# Adjusting share of Si replaced by Sn to reach a chosen volume per atom in SiC (zinc blende)

Goal: a volume per atom of 14.621 Å³ (tolerance 0.300 Å³) for SiC (zinc blende), by adjusting the share of Si replaced by Sn. Method: PBE in GPAW. Only the settings 0, 25, 50, 75 and 100 % are open to me for calculations.

Starting point: 100 %, result 16.390 Å³. I started at the end of the available range and got a value that was too high. That leaves only the settings on one side, and I continued with 50 %, which gave 13.185 Å³. From a straight line through the last two runs I expected the target near 72 %. The run at 75 %, the nearest setting, gave 14.694 Å³. With 14.694 Å³ at 75 %, the target of 14.621 Å³ is met after three runs.

For reference, I collect every run from this section below, in the order they were carried out.

| share replaced (%) | volume per atom (Å³) |
|---|---|
| 100 | 16.390 |
| 50 | 13.185 |
| 75 | 14.694 |